## Screening crystals that contain tellurium for a target formation energy

The task is to find, among 11 crystals that contain tellurium, one whose formation energy is -0.85 eV/atom within 0.02 eV/atom. Calculations use PET-OMat-S+D3(BJ) in UPET, one crystal at a time. Already available for all candidates is the mean atomic mass:

| candidate | structure | mean atomic mass (u) |
|---|---|---|
| Sb2As2Te3SeS2 | P-1 | 91.93 |
| WTeSe | P-6m2 | 130.14 |
| Mg2In2Te2S3 | P-3m1 | 69.96 |
| HgCdTe2 | R3m | 142.05 |
| BiSb3Te3S3 | R3m | 105.32 |
| Ga4TeSe2S | P2/m | 74.56 |
| BiPTe2Se | R3m | 114.83 |
| ZnTe | P6_3mc | 96.49 |
| InSb3Te4Se2 | Pm | 114.84 |
| Bi4TeSe5 | C2/m | 135.84 |
| ScAsTeSe2 | R3m | 81.08 |

Guide for crystals that contain tellurium, from earlier results: a higher mean atomic mass mostly comes with a higher formation energy. For Sb2As2Te3SeS2, the first candidate, the result is -0.14 eV/atom. Above the target. A lower mean atomic mass is tried with Ga4TeSe2S (74.56 u), which gives -0.51 eV/atom. Too high. Next comes Mg2In2Te2S3, with a lower mean atomic mass of 69.96 u, giving -0.84 eV/atom. This is the crystal the search was for, and no further candidate is checked.